We want the minimum direct gap of W3MoS8 (Imm2) to come to 1.658 eV, within 0.007 eV, and ask which strain along [100] under uniaxial stress achieves this. The answer comes from GFN1-xTB calculations in tblite 0.8.0. Only the settings -3, -2, -1 and 0 % are open to calculation, and no values in between can be tried.

Starting at 0 %, we find 1.602 eV. An extreme setting was used first, and it produced a value below what we want. The search can only go one way from there. The next run, with -2 %, gives 1.715 eV. Drawing a straight line through the last two results, we expect the target at roughly -1.0 %. We run at -1 %, the closest available setting, and obtain 1.658 eV. This meets the tolerance, and no further runs are needed.